# Data on SnPbBi2 (P3m1): volume per atom versus biaxial strain in the (0001) plane

Calculations with PBE in VASP were used to determine at which biaxial strain in the (0001) plane the volume per atom of SnPbBi2 (P3m1) comes to 38.37 Å³, within 0.06 Å³. Runs are available at -0.75, 0, +0.75 and +1.5 % and at no other settings, which means the setting in question can only be one of these.

The initial run is made at +1.5 % and gives 39.47 Å³.
It is known that stretching a crystal usually gives it more volume. With the current value too high, this pointed the search toward +0.75 %, and the run there gave 39.08 Å³.
Drawing a straight line through the two most recent points puts the target at roughly -0.62 %, and the run at -0.75 %, the nearest available setting, yields 38.36 Å³.
This lies within the tolerance, so the search ends here after three runs.